### Adjusting pressure to reach a target density in AlPt (P2_13)

At which pressure does AlPt (P2_13) have a density of 12.96 g/cm³, to within 0.02 g/cm³? Calculations with PBEsol in CP2K 2026.2 are used to answer this. We can run the calculations at 0, 2.5, 5 and 7.5 GPa, and at no other settings.

The first run, at 7.5 GPa, gives 13.10 g/cm³. The value so far is too high. Because pressure raises the density, the next run uses 5 GPa, which gives 12.96 g/cm³. With this result inside the tolerance, no further runs are needed.